Which biaxial strain in the (10-10) plane gives ZnS (P6_3mc) a density of 4.17 g/cm³, within 0.01 g/cm³? Each run is a PBEsol calculation in Quantum ESPRESSO 7.5. Calculations can be done at -0.8, 0, +0.8 and +1.6 % only.

Run 1 at +1.6 % yields 4.14 g/cm³. So far the result is too low. Because stretching a crystal usually lowers its density, the search moves to 0 %. The result there is 4.22 g/cm³.

The last two points put the target near +1.00 % on a straight line. Run at +0.8 %, the nearest available, gives 4.18 g/cm³. That lies close enough to the target of 4.17 g/cm³, and the search stops here after three runs.